We look for the biaxial strain in the (0001) plane at which the strain normal to the plane of MgSiO3 (R-3) equals −0.816 %, allowing a tolerance of 0.100 %. The answer comes from calculations with PBE in SIESTA. The data set covers the settings -3, -1.5, +1.5 and +3 % and no others.

At −3 %, the starting point, the result is 1.220 %. The value so far is too high. Since a crystal that is stretched in a plane usually gets thinner across it, the next setting to try is −1.5 %, which gives 0.580 %. From the last two runs, a linear estimate places the target at roughly +1.8 %. The next run is at +1.5 %, the closest available setting, and yields −0.560 %. The last step went the right way but not far enough, so the next run goes further, to +3 %. It gives −1.111 %. The search ends without a match. Settings +1.5 % and +3 % sit next to each other and their results enclose −0.816 %, yet both fall outside the tolerance. The best available choice is +1.5 %, giving −0.560 %, and a straight line between the two results would reach the target near +2.2 %.